This part of the data set looks for a crystal among 10 crystals of space group P4_2/mmc whose formation energy is -0.176 eV/atom, to within 0.030 eV/atom. Candidates are calculated one after the other with PBEsol in the unnamed plane-wave code.

The table below shows the mean nearest-neighbour distance of every candidate, as known from earlier calculations.

| candidate | mean nearest-neighbour distance (Å) |
|---|---|
| BaSrZrHfO6 | 2.241 |
| TaPtMo2 | 2.572 |
| PtSe | 2.426 |
| TaW3 | 2.612 |
| PtS | 2.306 |
| PtO | 2.036 |
| CoRu2Sn | 2.608 |
| AgPbAs | 2.622 |
| PtTe | 2.593 |
| LiPbP | 2.534 |

The choice of candidates followed a trend seen in earlier results for crystals of space group P4_2/mmc, where a larger mean nearest-neighbour distance mostly comes with a higher formation energy.

The search begins with PtO, and the calculation gives -0.282 eV/atom. The value falls short, so BaSrZrHfO6 is calculated next, as its mean nearest-neighbour distance of 2.241 Å is larger. This gives -3.375 eV/atom. The result for BaSrZrHfO6 moved away from the target, against the rule of thumb, which shows that the mean nearest-neighbour distance is not all that matters. The search continues from here. Since the value lies below the target, the search moves to a larger mean nearest-neighbour distance and takes AgPbAs (2.622 Å), which yields 0.224 eV/atom. Drawing a straight line through the two most recent results places the target near a mean nearest-neighbour distance of 2.580 Å. The nearest remaining candidate is TaPtMo2 (2.572 Å), which yields -0.218 eV/atom. A straight line through the last two results puts the target at a mean nearest-neighbour distance of about 2.577 Å. Of the candidates left, PtTe comes closest, with 2.593 Å, and gives -0.183 eV/atom. This crystal is therefore the one the search was looking for, found after five runs.